How to search films that contain niobium for a target density of states near the Fermi level

Here we search among 11 films that contain niobium for a density of states near the Fermi level of 1.30 states/eV per atom. A result within 0.02 states/eV per atom counts as a match. We calculate the candidates one after another with PBE in VASP.

Here are the candidates together with their mean nearest-neighbour distances, taken from earlier calculations.

| candidate | crystal structure | film | mean nearest-neighbour distance (Å) |
|---|---|---|---|
| NbMo(100) | Cmmm | 11.3 Å | 2.7129 |
| NbPS(001) | Immm | 18.0 Å | 2.4661 |
| Ta2NbSiC2(110) | I4mm | 6.6 Å | 2.1937 |
| Nb2C(11-20) | CdI2 type | 4.7 Å | 2.1002 |
| NbIrGe(001) | Pnma | 14.9 Å | 2.5548 |
| NbVO4(100) | P-42_1m | 7.1 Å | 1.9035 |
| NbZn3(111) | Cu3Au type | 9.1 Å | 2.6291 |
| NbSi2(0001) | P6_222 | 4.4 Å | 2.5852 |
| NbC(001) | rock salt | 11.2 Å | 2.1816 |
| TaNbN2(010) | – | 12 Å, N at the surface | 2.0266 |
| TiNb2CN2(110) | I4mm | 4.4 Å | 2.0938 |

When we choose among the candidates, a pattern from earlier results helps. In films that contain niobium, those with a larger mean nearest-neighbour distance mostly also have a higher density of states near the Fermi level. Our first choice is NbC(001), and the calculation gives 0.37 states/eV per atom. Too low. So the next pick has a larger mean nearest-neighbour distance. NbMo(100), with 2.7129 Å, gives 1.29 states/eV per atom. This lies close enough to 1.30 states/eV per atom, so the search ends with this crystal after two runs.